This entry records the search for a crystal, among 15 crystals that contain selenium, with a band gap of 0.96 eV, within 0.09 eV. The band gap is calculated with WC in GPAW, one candidate at a time. The crystal structures had been relaxed with r2SCAN before these calculations were performed. The table below gives the known mean atomic mass for every candidate.

```
candidate     structure  mean atomic mass (u)
InTlSe2          I4/mcm                 119.3
MgCu2SiSe4       Pmn2_1                  61.9
Pb2SeS           P4/nmm                 131.4
Al2Se2S            Imm2                  48.8
NiSe                R3m                  68.8
Cu2HgSiTe3Se         Cc                 102.2
Mg2GaAgSe2S2     Pmn2_1                  56.0
ZnCd6Te6Se           Cm                 113.2
Ta3VSe10           Amm2                  98.8
Ca4Te3Se          P-4m2                  77.8
InAuSe2             R3m                 117.4
TaSeN            P2_1/c                  91.3
Al2Se3               R3                  58.2
Mg4Te3Se          P-4m2                  69.9
WMoSe6             P4mm                  94.2
```

For crystals that contain selenium, previous results show a tendency for the band gap to be smaller where the mean atomic mass is higher. This is used to guide the search. The initial calculation, for Pb2SeS, returns 0.31 eV. With the value too low, ZnCd6Te6Se is chosen next for its lower mean atomic mass of 113.2 u. The calculation returns 0.49 eV. A linear estimate from the two most recent results places the target near a mean atomic mass of 65.7 u. The closest remaining candidate is NiSe (68.8 u), which yields 0.00 eV. Contrary to expectation, NiSe gives a value further from the target. The mean atomic mass is evidently not the only factor, and the search proceeds. With the value too low, Al2Se2S is chosen next for its lower mean atomic mass of 48.8 u. The calculation returns 2.17 eV. From the last two results, a linear estimate suggests a mean atomic mass of about 60.0 u. The nearest candidate still available is Al2Se3, with a mean atomic mass of 58.2 u. It returns 0.93 eV. This crystal therefore meets the target of 0.96 eV within the tolerance and is the one sought.